The question was which of 8 crystals of two elements had a minimum direct gap of 2.475 eV, within 0.200 eV. We calculated the minimum direct gap one candidate at a time, with SCAN in GPAW 26.7.0. A prior relaxation with PBEsol supplied the crystal structures. The mean atomic mass was already known for every candidate. It is listed below.

\begin{tabular}{lr}
\hline
candidate & mean atomic mass (u) \\
\hline
GaP (zinc blende) & 50 \\
SiO2 (fluorite) & 20 \\
GaN (zinc blende) & 42 \\
HfO2 (Pca2\_1) & 70 \\
ZnS (wurtzite) & 49 \\
GeTe (R3m) & 100 \\
SiO2 (I-42d) & 20 \\
GaAs (zinc blende) & 72 \\
\hline
\end{tabular}

Earlier results for crystals of two elements showed a pattern. Those with a higher mean atomic mass mostly had a smaller minimum direct gap. This guided the choice.

The first candidate was GaAs. Its minimum direct gap came out as 0.678 eV. The value fell short, so we moved to a lower mean atomic mass. ZnS, at 49 u, gave 2.786 eV. From the last two results, a straight line pointed to a mean atomic mass near 52 u. We took GaP, whose mean atomic mass was 50 u. It gave 2.407 eV. That was within the tolerance, so this crystal was the one sought. No more crystals were tried.